The aim is to find, among 11 crystals of three elements, a crystal whose minimum direct gap is 1.6 eV to within 0.2 eV. Each candidate is calculated in turn with PBEsol using the unnamed code. Here are the values of formation energy for the candidates, all from earlier calculations:

| candidate | structure | formation energy (eV/atom) |
|---|---|---|
| Al7As6P | R3m | −0.45 |
| TiNiSi | half-Heusler | −0.82 |
| Ta2MoO8 | Cmm2 | −2.54 |
| Zr4SiO10 | R-3m | −3.10 |
| GaPO4 | C222_1 | −2.17 |
| Al3AsP2 | P3m1 | −0.52 |
| KBiS2 | R-3m | −0.84 |
| Sc2BiF9 | Cmmm | −3.40 |
| Ga2InN3 | C222 | −0.34 |
| Mg5Cd2O7 | C2/m | −2.21 |
| GaAlSb2 | I-42d | −0.12 |

Earlier results for crystals of three elements show that those with a higher formation energy mostly have a smaller minimum direct gap, which helps guide the choice of the next candidate.

1. For the first candidate, TiNiSi, the calculated minimum direct gap is 1.3 eV.
2. As the result lies below the target, the search continues with KBiS2, where the formation energy is lower at −0.84 eV/atom, and obtains 1.7 eV.

This is the crystal we were looking for, so the search stops here.